**Finding the biaxial strain in the (0001) plane at which Y2Se2S (P-6m2) reaches a target band gap**

The question: at which biaxial strain in the (0001) plane does the band gap of Y2Se2S (P-6m2) reach 1.209 eV, within 0.004 eV? We answer it with SCAN calculations in GPAW 26.7.0. Only -1, 0, +1 and +2 % can be used as settings.

We start at 0 %. The result is 1.179 eV. That is below the target. A single run cannot tell the direction, so we also try +2 %. It gives 1.235 eV. The linear estimate from the last two runs is about +1.1 %. We take +1 %, the closest available setting. The result is 1.207 eV. This meets the target of 1.209 eV. The search took three runs.